### FeCu2WSb2 (P4mm): adjusting the strain along [110] under uniaxial stress to set the density

The task is to find the strain along [110] under uniaxial stress that gives FeCu2WSb2 (P4mm) a density of 10.01 g/cm³ within 0.01 g/cm³. Each run is a PET-OMat-S calculation in UPET. We can run the calculations at 0, +1.5, +3 and +4.5 % and at no other setting.

The first run is at 0 % and gives 10.24 g/cm³.

So far the value is too high. The next setting follows from the fact that stretching a crystal usually lowers its density, which points to +1.5 %. Its result is 10.15 g/cm³.

A linear estimate from the last two points puts the target near +3.8 %. The closest setting that can be run is +4.5 %, and it gives 10.00 g/cm³.

That result is within the tolerance of the target, which ends the search.

The table below lists every run from the steps above in chronological order.

<table>
<tr><th>strain (%)</th><th>density (g/cm³)</th></tr>
<tr><td>0</td><td>10.24</td></tr>
<tr><td>1.5</td><td>10.15</td></tr>
<tr><td>4.5</td><td>10.00</td></tr>
</table>